### On the share of F replaced by Cl required for a chosen volume per atom in EuF2 (fluorite)

For EuF2 (fluorite), we seek the share of F replaced by Cl that yields a volume per atom of 22.69 Å³ to within 0.50 Å³, by means of PBEsol calculations in VASP. Runs are available exclusively at 0, 12.5, 62.5, 75 and 100 %, and no intermediate settings were examined.

The search begins at 75 %, where the value is 24.19 Å³. As the result lies above the target and the direction of change is not yet known, a second calculation is carried out at 100 %. It gives 26.46 Å³. A straight line through the last two runs reaches the target at approximately 58 %. The nearest available setting, 62.5 %, gives 22.76 Å³. At 62.5 %, the value of 22.76 Å³ lies within tolerance, concluding the search after three runs.